## On the choice of share of Ge replaced by Zr that gives Si3Ge3N8 (Pm) a desired lattice parameter a

This section follows a search for the share of Ge replaced by Zr that gives Si3Ge3N8 (Pm) a lattice parameter a of 7.8360 Å, within 0.0400 Å, the lattice parameter a being calculated with MACE-MPA-0 in MACE 0.3.16. The calculations, however, can be carried out only at the settings 0, 33.3, 66.7 and 100 %, and the answer must therefore be sought among these values.

The first run, at 33.3 %, gives 8.0424 Å. The result exceeds the target. With only one run it is not yet known which way the setting should change, so a second run follows at 100 %, and it yields 8.6758 Å. On a linear estimate based on the last two runs the target lies at roughly 12 %. Of the settings available, 0 % comes closest, and there the result is 7.8508 Å. This lies within the tolerance, and the search ends here.